**A screen of films that contain tin for a chosen ionisation energy**

Goal: an ionisation energy of 6.7 eV, within 0.2 eV. Candidates: 12 films that contain tin. Method: HSE06 in VASP, one candidate per run. Geometry: relaxed with PBEsol before the calculations shown here. From earlier calculations, the band gap of each candidate is known:

```
candidate          crystal structure                     film  band gap (eV)
NaSnN(11-20)                  P6_3mc                    6.6 Å          1.348
SnSiO4(010)                   P2_1/c                    9.1 Å          3.761
SnC(11-20)                  wurtzite          3.6 Å, H-capped          4.596
Ge4SnTe4Se(11-20)                R3m                    8.4 Å          0.970
Mg2SnS3(010)                    Immm                   13.7 Å          1.546
Ge2SnO6(001)                    C2/c                   10.6 Å          2.847
GeSn4Te5(11-20)                 R-3m                    8.8 Å          0.716
TiSnS4(110)                        –    8 Å, S at the surface          1.399
SnSeS(110)                    I4_1md                   10.6 Å          1.326
Si3GeSn2(100)                   Imm2          8.2 Å, H-capped          1.567
Mg6SiSn2(001)                   Immm                   21.0 Å          0.472
Sc2SnSe2O3(001)                    –  10 Å, Se at the surface          0.763
```

Earlier results for films that contain tin show that a larger band gap mostly goes with a higher ionisation energy. This guides the choice.

We calculate Ge2SnO6(001) first. It gives 8.5 eV. Too high. We move to a smaller band gap and pick TiSnS4(110), whose band gap is 1.399 eV. This gives 6.6 eV. So this is the crystal we were looking for.